Our aim was to locate the pressure at which Ba2HfTiO6 (P4/mmm) has a lattice parameter a of 5.69 Å, allowing a deviation of 0.01 Å, and we did this through a series of PBEsol calculations in VASP 6.6.1. Our runs are restricted to 0, 3, 6 and 12 GPa, which means any answer must come from among these points.

The search opened with a run at 0 GPa, which gave 5.73 Å. Since pressure usually shortens the lattice parameters, and the value found so far was too high, the search shifted to 3 GPa, where the result was 5.70 Å. The result matches the target of 5.69 Å within the tolerance, and with two runs made the search was finished.